At which pressure does the basal-plane product of resistivity and mean free path of Ta2C (CdI2 type) reach 23.82 ×10⁻¹⁶ Ω m², within 0.04 ×10⁻¹⁶ Ω m²? We answer this with PBEsol calculations in the unnamed code. We can run calculations at 0, 3, 6 and 9 GPa, and at no other settings.

The search begins at 0 GPa, with a result of 24.40 ×10⁻¹⁶ Ω m².

Next came 3 GPa, which gave 24.04 ×10⁻¹⁶ Ω m². It was chosen because the first run, made at the outermost setting, had produced a value that was too high, leaving only the settings on one side.

A straight line through the last two runs reaches the target at about 4.8 GPa. The nearest available setting is 6 GPa, which gives 23.81 ×10⁻¹⁶ Ω m².

That is within the tolerance, so the search stops here.

Here are all of the runs from this part, in the order in which they were made.

| pressure (GPa) | basal-plane product of resistivity and mean free path (×10⁻¹⁶ Ω m²) |
|---|---|
| 0 | 24.40 |
| 3 | 24.04 |
| 6 | 23.81 |